Crystals that contain aluminium: looking for a chosen maximum zone-centre phonon frequency without LO shift

Among 11 crystals that contain aluminium, we want one whose maximum zone-centre phonon frequency without LO shift comes to 342.0 cm⁻¹, within 20.0 cm⁻¹. Calculations run one candidate at a time with PET-OMAD-S in UPET 0.3.1. For every candidate, the mean atomic mass is known in advance. Here they are:

\begin{tabular}{lr}
\hline
candidate & mean atomic mass (u) \\
\hline
Al3CuPtIr (Pmmm) & 88.63 \\
CaAl2Se4 (I-4) & 58.56 \\
AlIn4Sb5 (R3m) & 109.51 \\
Al4Ga2As3N3 (P3m1) & 42.85 \\
TiAl2 (Cmcm) & 33.94 \\
MgAl2GeC (P3m1) & 32.58 \\
SrAlSnH (P3m1) & 58.58 \\
TiNbAl6 (Cmmm) & 37.83 \\
Sc3AlN4 (I4/mmm) & 27.23 \\
Al2InBiAs2 (P3m1) & 87.93 \\
InAlSb2 (R3m) & 96.33 \\
\hline
\end{tabular}

Earlier results for crystals that contain aluminium show that those with a higher mean atomic mass mostly have a lower maximum zone-centre phonon frequency without LO shift, which helps choose where to look next. Our first calculation is for InAlSb2 and gives 305.5 cm⁻¹. That is too low, so a crystal with a lower mean atomic mass is next: Al2InBiAs2, whose mean atomic mass is 87.93 u. It gives 336.0 cm⁻¹. This is the crystal we were looking for, so the search stops here.